Which of 9 crystals that contain zirconium attains a maximum zone-centre phonon frequency without LO shift of 658.47 cm⁻¹, within a tolerance of 20.00 cm⁻¹? Candidates are calculated in turn, at the PBEsol level in VASP. Previous calculations provide the mean nearest-neighbour distance for all of the candidates. These values are given below.

\begin{tabular}{lrr}
\hline
candidate & structure & mean nearest-neighbour distance (Å) \\
\hline
ZrMoCN & P3m1 & 2.2144 \\
KLaZr2O6 & Amm2 & 2.1801 \\
ZrTaCN & P4/mmm & 2.2348 \\
ZrSb & rock salt & 2.8897 \\
ZrCoAs & half-Heusler & 2.4982 \\
ZrSiSe4 & I4\_1/amd & 2.3551 \\
ZrN & zinc blende & 2.1334 \\
Zr3C2 & P-3m1 & 2.2687 \\
Zr3Tl & Pm-3n & 2.8747 \\
\hline
\end{tabular}

In earlier results for crystals that contain zirconium, the mean nearest-neighbour distances and maximum zone-centre phonon frequencies without LO shift have mostly moved in opposite directions, a larger mean nearest-neighbour distance usually meaning a lower maximum zone-centre phonon frequency without LO shift. The selection follows this pattern.

For ZrTaCN, the first crystal calculated, the maximum zone-centre phonon frequency without LO shift is 610.33 cm⁻¹.

The value lies below the target, and KLaZr2O6, whose mean nearest-neighbour distance of 2.1801 Å is smaller, is tried next. The result is 748.89 cm⁻¹.

Joining the last two results by a straight line suggests a mean nearest-neighbour distance near 2.2158 Å. Among those left, ZrMoCN (2.2144 Å) is the nearest and gives 636.15 cm⁻¹.

Taken together, the results so far and the rule that guided the search require the sought crystal to have a mean nearest-neighbour distance between 2.1801 Å and 2.2144 Å, yet none of the candidates still untried falls within that interval. The closest result, 636.15 cm⁻¹, was that of ZrMoCN.